Which of 11 crystals that contain aluminium has an effective hole mass of 0.28 mₑ, within 0.01 mₑ? The effective hole mass is calculated with optPBE-vdW in VASP, one candidate at a time. The following values of band gap come from earlier calculations on the candidates.

```
candidate             band gap (eV)
Al5InP6 (C222)                1.784
Zn2AlAgTe4 (I-42m)            0.876
NaZn2AlTe4 (I-42m)            1.095
NaAlTe2 (I-42d)               2.145
Al5InAs6 (C222)               1.274
ZnAlPSe (R3m)                 1.917
NbAlO4 (P2_12_12)             2.271
Zn2AlAuTe4 (I-42m)            0.512
Zn2AlAgSe4 (I-42m)            0.943
Al2Si2TeS (P2/m)              1.200
Zn4AlGaAg2Se8 (Amm2)          0.715
```

For crystals that contain aluminium, earlier results link the band gap to the effective hole mass: where the band gap is larger, the effective hole mass is mostly larger. The choice of candidates follows this. The search starts with Zn4AlGaAg2Se8, which gives 0.23 mₑ. The result falls short of the target. Zn2AlAgTe4, whose band gap is larger at 0.876 eV, follows and gives 0.20 mₑ. Contrary to the rule, Zn2AlAgTe4 leads away from the target. The band gap alone does not decide the outcome, and the search continues. Since the value is below the target, Zn2AlAgSe4 is chosen for its larger band gap of 0.943 eV. Its result is 0.28 mₑ. This crystal satisfies the target, and no further candidates are needed.